**Picking, from crystals of space group C2, a crystal with a chosen formation energy**

Suppose a formation energy of −0.2608 eV/atom is required, within 0.0500 eV/atom. Which of 11 crystals of space group C2 provides it? We calculate candidates one at a time, using the unnamed plane-wave code with PBEsol.

Here are the candidates together with their mean nearest-neighbour distance, taken from earlier calculations.

```json
[
  {"candidate": "Ag5Sn", "mean nearest-neighbour distance (Å)": 2.8957},
  {"candidate": "Ti4Ni3Si3Ge2", "mean nearest-neighbour distance (Å)": 2.4329},
  {"candidate": "ZrTi3Mo4Si8", "mean nearest-neighbour distance (Å)": 2.5626},
  {"candidate": "Al2Ag2SeS3", "mean nearest-neighbour distance (Å)": 2.3396},
  {"candidate": "GeSn3Se8", "mean nearest-neighbour distance (Å)": 2.4740},
  {"candidate": "Mg3Si2GeP6", "mean nearest-neighbour distance (Å)": 2.3353},
  {"candidate": "TiC3O8", "mean nearest-neighbour distance (Å)": 1.4106},
  {"candidate": "Al2Cu2SeS3", "mean nearest-neighbour distance (Å)": 2.2833},
  {"candidate": "ZnHg2Te3", "mean nearest-neighbour distance (Å)": 2.6817},
  {"candidate": "Al2Au2SeS3", "mean nearest-neighbour distance (Å)": 2.3125},
  {"candidate": "SiGe3O8", "mean nearest-neighbour distance (Å)": 1.6998}
]
```

For crystals of space group C2, a larger mean nearest-neighbour distance mostly goes with a higher formation energy, as earlier results show. We use this to choose.

Starting with Ag5Sn, the calculation gives a formation energy of −0.0366 eV/atom. To bring the result down, the search picks a crystal with a smaller mean nearest-neighbour distance: ZnHg2Te3 (2.6817 Å). It gives −0.1612 eV/atom. The last two results, joined by a straight line, point to a mean nearest-neighbour distance of about 2.5106 Å. Nearest among those left is GeSn3Se8 (2.4740 Å), which yields −0.2548 eV/atom. With this crystal the search ends after three runs.